The goal is to find, among 13 crystals of space group I-4m2, a crystal with a band gap of 2.26 eV. A deviation of 0.06 eV is accepted. The band gap of each candidate is computed separately with PBE in ABINIT 10.8.3. All calculations start from structures that PBEsol had already relaxed.

The known mean atomic mass of each candidate is given in the following table.

```
candidate  mean atomic mass (u)
Al2GaAsP2                    43
Al3SbAs2                     59
Ti2Al3Ru                     46
Si9Ge                        33
GaIn2Sb3                    111
ZrTiO4                       34
AlGa2P3                      43
GaIn2AsP2                    73
GaIn2As3                     87
YSc2InN4                     44
GaIn2P3                      65
Si9Sn                        37
Hf2Ti2CN                     80
```

Within crystals of space group I-4m2, the mean atomic masses and band gaps from earlier results mostly move in opposite directions. A higher mean atomic mass thus points to a smaller band gap. This guides which candidate is tried next.

Candidate one is GaIn2P3. Its calculated band gap is 0.85 eV.

The value is below the target. The next candidate needs a lower mean atomic mass. ZrTiO4 has 34 u and gives 2.27 eV.

This is the crystal that was looked for. No further candidates need to be checked.